Calculations with VASP at the PBEsol level are used to find the biaxial strain in the (0001) plane at which Zr2InC (P6_3/mmc) has a volume per atom of 18.2 Å³ ± 0.1 Å³. No runs are provided outside the set -1, 0, +1 and +2 %.

The first run, at +2 %, gives 18.5 Å³.
The current value is too high. Since stretching a crystal usually gives it more volume, the next setting is 0 %, which gives 17.9 Å³.
A straight line through the last two runs reaches the target at about +1.0 %. The nearest available setting is +1 %, which gives 18.2 Å³.
This value meets the target within the tolerance, and the search is finished after three runs.